We run UPET with PET-OMAD-S at several values of the biaxial strain in the (001) plane until the density of Fe2Si5 (P4/mmm) lies within 0.02 g/cm³ of 4.66 g/cm³. We restrict the calculations to the settings -3, -1.5, 0, +1.5 and +3 %, since the setup admits no others.

We begin with a run at -1.5 %. It gives 4.77 g/cm³. So far the value is too high. We know that stretching a crystal usually lowers its density. The next run therefore uses +1.5 % and returns 4.54 g/cm³.

The last two runs define a line that meets the target at roughly -0.1 %. We take the nearest setting, 0 %, and get 4.65 g/cm³. The value falls within the tolerance. We stop the search.